We look for the strain along [001] under uniaxial stress at which Al4GaAs5 (Cm) has a minimum direct gap of 2.352 eV, within 0.009 eV, using mBJ calculations in VASP. All structures were taken after a relaxation with r2SCAN. Calculations are available only at the following settings: -3, -2, -1 and 0 %.

A first calculation at 0 % yields 2.539 eV. Starting at an extreme setting gave a value above the target. The remaining candidates therefore all lie on one side, and -2 % is tried next. The result is 2.458 eV. The direction was right, the step too small. A run at -3 %, further on, gives 2.349 eV. The result is close enough to the target of 2.352 eV, and the search stops here. An interpolation between the runs gives about -2.97 % for exactly 2.352 eV.